**ScNbO4 (P-4m2): setting the minimum direct gap by pressure**

This brief seeks the pressure that brings the minimum direct gap of ScNbO4 (P-4m2) to 2.111 eV within 0.008 eV, using PBEsol in ABINIT 10.8.3. Each structure had first been relaxed with PBE. Calculations are restricted to 0, 5, 10, 15 and 20 GPa, with no values in between.

First run: 2.153 eV at 5 GPa. Too high, but a single run cannot show which way to go. A second run at 0 GPa gives 2.106 eV. That is close enough to 2.111 eV, and the search finishes here. For exactly 2.111 eV, interpolation between the runs gives a setting of about 0.53 GPa.